Pressure required for a target shortest interatomic distance of Ga2O3 (corundum)

Target: a shortest interatomic distance of 1.874 Å for Ga2O3 (corundum), within 0.006 Å, set by pressure. Runs use LDA in the unnamed plane-wave code. Calculations are available only at -2, 0, 9, 22.5 and 30 GPa.

At 30 GPa, the first result is 1.848 Å. With the value too low and given that pressure usually brings the atoms closer together, the next run uses 9 GPa. It gives 1.889 Å. The last two runs, joined by a straight line, reach the target at about 16.7 GPa. The run at 22.5 GPa, the nearest setting, yields 1.861 Å. No setting meets the tolerance. The target 1.874 Å lies between the results for 9 GPa and 22.5 GPa, but neither is close enough. The nearest is 22.5 GPa, with 1.861 Å. Linear interpolation reaches the target at about 16.2 GPa.

The following table collects each run described, in chronological order.

| pressure (GPa) | shortest distance (Å) |
|---|---|
| 30 | 1.848 |
| 9 | 1.889 |
| 22.5 | 1.861 |